Finding the pressure that gives Rb2CdPbCl6 (P4/mmm) a set lattice parameter a

At which pressure does Rb2CdPbCl6 (P4/mmm) reach a lattice parameter a of 5.322 Å, within 0.010 Å? PET-MAD-S 1.6 calculations in UPET answer this. Runs are possible only at 0, 1.5, 3 and 4.5 GPa.

First, at 4.5 GPa, the result is 5.260 Å.
The current value is too low. As pressure usually shortens the lattice parameters, 1.5 GPa is the setting to try next. It gives 5.395 Å.
Drawing a straight line through the last two results gives roughly 3.1 GPa. The closest setting, 3 GPa, yields 5.321 Å.
This is within the tolerance of the target, so the search ends.

Here are the runs in the order they were carried out.

| pressure (GPa) | a (Å) |
|---|---|
| 4.5 | 5.260 |
| 1.5 | 5.395 |
| 3 | 5.321 |